### Setting the density of NiPtTe2 (R3m) through the biaxial strain in the (0001) plane

Calculations with LDA in VASP are used to find the biaxial strain in the (0001) plane that brings the density of NiPtTe2 (R3m) to 10.40 g/cm³, within 0.01 g/cm³. Calculations are available only at the following settings: -0.5, 0, +0.5 and +1 %.

The first run, at 0 %, gives 10.36 g/cm³. The result is too low, and because stretching a crystal usually lowers its density, the next setting is -0.5 %. It yields 10.40 g/cm³. The value falls inside the tolerance around the target, 10.40 g/cm³, and the search ends.